**Data on Ge4Se3S (Pm): biaxial strain in the (001) plane and the resulting minimum direct gap**

The aim is to find the biaxial strain in the (001) plane at which the minimum direct gap of Ge4Se3S (Pm) reaches 0.56 eV, to within 0.02 eV. The minimum direct gap is calculated with LDA in GPAW with local orbitals. The geometries were taken from an earlier relaxation with rev-vdW-DF2. Calculations are available only at the following settings: -2.4, -1.6, -0.8 and 0 %.

At 0 %, the first run yields 0.94 eV. The search proceeds to -1.6 % and obtains 0.69 eV. This follows from the first run, made at the edge of the range, having returned too high a value, which left only one side to explore. Drawing a straight line through the last two results gives about -2.43 % for the target. The run is made at -2.4 %, the nearest available setting, and yields 0.56 eV. As this falls within the tolerance, the search is complete.

Below, the runs set out above are listed in full, in the order in which they were made.

\begin{tabular}{lr}
\hline
strain (\%) & minimum direct gap (eV) \\
\hline
0 & 0.94 \\
-1.6 & 0.69 \\
-2.4 & 0.56 \\
\hline
\end{tabular}